Among 11 crystals of space group I-42m, a crystal with a maximum zone-centre phonon frequency without LO shift of 340 cm⁻¹, within 20 cm⁻¹, was sought. Candidates were calculated one after another using PET-OMat-S in UPET.

For each candidate, volume per atom was available from earlier calculations and is shown here.

```
candidate,volume per atom (Å³)
Cu2ZnSnS4,20.33
GaCu2AgSe4,23.01
Al2GaBN4,9.56
MgCd2HgS4,25.53
ZnAu2SnTe4,32.66
HfZnGa2N4,12.73
ZnAu2SnS4,23.28
MgGa2Se4,26.11
LaYTi2O6,12.08
ZnAu2SnSe4,27.00
ZnGa2SnN4,12.81
```

In earlier results for crystals of space group I-42m, a lower maximum zone-centre phonon frequency without LO shift was mostly found where the volume per atom was larger. This trend guided the search. HfZnGa2N4 was calculated first and gave 711 cm⁻¹. Being too high, the value called for a crystal with a larger volume per atom. MgCd2HgS4, at 25.53 Å³, was chosen and gave 328 cm⁻¹. This crystal was within the tolerance of the target, and the search ended after two runs.